The goal is a crystal with a formation energy of −0.63 eV/atom, within 0.09 eV/atom, from among 10 crystals of space group Immm. Each candidate is computed separately using r2SCAN in GPAW 26.7.0. Values of the volume per atom from earlier calculations are given below for all candidates.

```
candidate  volume per atom (Å³)
Pb5Se4S                   28.80
HfTa4C5                   11.36
Sr2CuO3                   14.56
Ag2Mo                     16.65
TaNb2P3                   16.29
Ge2PbTe3                  29.25
TiVSi2                    13.71
Ge5Se4S                   21.54
HfTi2SiO8                 10.32
SiGeSn2O8                 10.25
```

Among crystals of space group Immm, a larger volume per atom has mostly gone with a higher formation energy in earlier results. The choice of candidates follows this. For the first candidate, Ge2PbTe3, the calculated formation energy is −0.13 eV/atom. A value above the target calls for a smaller volume per atom. The choice is Pb5Se4S, whose volume per atom is 28.80 Å³, and its result is −0.67 eV/atom. The search is complete. This crystal is the one that was looked for.